Goal: a linear thermal expansion coefficient at 300 K of 11 ×10⁻⁶/K, within 1 ×10⁻⁶/K, among 13 crystals of space group R-3m. Method PBEsol, program VASP, one crystal per run.

Bulk modulus for each candidate, from earlier calculations:

```
candidate  bulk modulus (GPa)
CdPb3S4                  65.6
RbScSe2                  43.2
CsBiS2                   41.2
NaRhO2                  129.8
TlSbTe2                  36.6
KYO2                     88.0
NaYO2                    88.3
GaInAs2                  76.3
ZrTi2B6                 256.7
ScZr2B6                 234.6
LaOF                    120.1
Li3Al2                   39.9
YTlTe2                   35.8
```

Guide for the search: in earlier results for crystals of space group R-3m, linear thermal expansion coefficient at 300 K mostly falls as bulk modulus rises, a higher bulk modulus going with a smaller linear thermal expansion coefficient at 300 K.

Start with TlSbTe2: 20 ×10⁻⁶/K. Above target. The next candidate, NaRhO2, has a higher bulk modulus of 129.8 GPa and returns 11 ×10⁻⁶/K. This crystal fits. No further candidates checked.